Screening crystals that contain yttrium for a target mean nearest-neighbour distance

Aim: a crystal among 12 crystals that contain yttrium with a mean nearest-neighbour distance of 2.6175 Å, within 0.0300 Å. Method: PBE in VASP 6.6.1, one candidate at a time.

The mean atomic mass is already known for each candidate:

| candidate | mean atomic mass (u) |
|---|---|
| YGa3B4O12 (R32) | 27 |
| Y4SbClO4 (C2/m) | 58 |
| Y2HfTiO7 (Cm) | 47 |
| YCoPb5 (P4/mmm) | 169 |
| GdYAl2O6 (R32) | 40 |
| YAl3Ga2N6 (P3m1) | 33 |
| YGaO3 (P6_3/mmc) | 41 |
| YNbO4 (P2_1) | 41 |
| KYO2 (R-3m) | 40 |
| Y2Sc2ZrHfO10 (Cm) | 44 |
| YSc2BiO6 (P-3m1) | 48 |
| BaCaYPO6 (F-43m) | 39 |

For crystals that contain yttrium, earlier results show the mean atomic mass and the mean nearest-neighbour distance mostly rising together: a higher mean atomic mass, a larger mean nearest-neighbour distance. I choose the candidates with this in mind. I start with YNbO4. Its mean nearest-neighbour distance comes out as 2.0184 Å. Since the result falls short of the target, I choose YSc2BiO6, with a higher mean atomic mass of 48 u. It yields 2.1317 Å. The value is below the target. I move to Y4SbClO4, whose mean atomic mass is higher (58 u), and obtain 2.4120 Å. Too low. The next candidate has a higher mean atomic mass: YCoPb5 (169 u). The result is 3.0358 Å. Search closed without a match. From the results so far and the rule that guided the search, the wanted crystal should have a mean atomic mass between 58 u and 169 u, but none of the untried candidates falls in that range. The closest result was that of Y4SbClO4, at 2.4120 Å.